Which of 11 crystals that contain gold has a maximum zone-centre phonon frequency without LO shift of 251.8 cm⁻¹, within 6.0 cm⁻¹? I calculate the maximum zone-centre phonon frequency without LO shift one candidate at a time with PBEsol in GPAW. Each candidate's mean atomic mass is known in advance. The table gives it.

```
candidate              mean atomic mass (u)
Li2AuSn (F-43m)                        82.4
AlCu2Au (Pmmm)                         87.8
CaAuAs (half-Heusler)                 104.0
Ni3Au (Cu3Au type)                     93.3
MgZn2Au (Heusler)                      88.0
AgAuTe (Cmcm)                         144.1
Li2AuGe (F-43m)                        70.9
In2Ni3Au (P6/mmm)                     100.4
Al2CuAu (P-3m1)                        78.6
NaLiAu2Se2 (P4mm)                      97.0
InAuPd2 (P-3m1)                       131.2
```

I rely on a trend from earlier results for crystals that contain gold: those whose mean atomic mass is higher mostly have a maximum zone-centre phonon frequency without LO shift that is lower.

Starting with AgAuTe, I obtain 190.5 cm⁻¹. The result is below the target. Next is InAuPd2, whose mean atomic mass is lower at 131.2 u. It gives 221.2 cm⁻¹. Below the target, so the next candidate should have a lower mean atomic mass. CaAuAs, at 104.0 u, gives 209.1 cm⁻¹. Contrary to the rule of thumb, the result for CaAuAs drifted away from the target. The mean atomic mass is not the only factor. Since the value falls short, I move to a lower mean atomic mass and choose MgZn2Au (88.0 u). The result is 250.7 cm⁻¹. The result is close enough to 251.8 cm⁻¹. I take this crystal as the answer.